We look for the biaxial strain in the (100) plane that brings the volume per atom of SiGeSn2O8 (Pmmm) to 10.314 Å³, allowing a tolerance of 0.020 Å³. The calculations use r2SCAN in VASP. Since calculations could be done at -1, 0, +1 and +2 % only, the question must be answered among these values.

A first calculation at 0 % yields 10.443 Å³.

The value so far is too high. Since stretching a crystal usually gives it more volume, the next setting to try is -1 %, which gives 10.309 Å³.

This meets the target: at -1 % the result is 10.309 Å³, after two runs in all.

For the record, interpolating between the runs gives about -0.96 % as the setting for exactly 10.314 Å³.